Among 16 crystals of space group P-3m1, the search is for a crystal with a Fermi velocity of 4.2 ×10⁵ m/s, within 0.3 ×10⁵ m/s, and the candidates are taken one by one and calculated with PBEsol using GPAW. The crystal structures used in these calculations had previously been relaxed with PBE. The mean atomic mass of each candidate is already known and is listed in the table below.

\begin{tabular}{lr}
\hline
candidate & mean atomic mass (u) \\
\hline
CuAgSn2 & 102 \\
NbBiTe2 & 139 \\
FeCo3 & 58 \\
CoNiAs2 & 67 \\
VCrAs2 & 63 \\
MnWSb2 & 121 \\
CrAuTe2 & 126 \\
WMoC2 & 76 \\
InAuSn2 & 137 \\
Co3B & 47 \\
AgAuSn2 & 136 \\
NiAgSn2 & 101 \\
VWAs2 & 96 \\
NbMnSb2 & 98 \\
VCuS2 & 45 \\
RuRe & 144 \\
\hline
\end{tabular}

Earlier results for crystals of space group P-3m1 show that those with a higher mean atomic mass mostly have a higher Fermi velocity, and this trend guides the choice of candidates. Starting with AgAuSn2, the calculation gives a Fermi velocity of 10.2 ×10⁵ m/s. The result is too high, so a candidate with a lower mean atomic mass is needed, and CoNiAs2, at 67 u, gives 4.4 ×10⁵ m/s. This is accordingly the crystal that the search set out to find.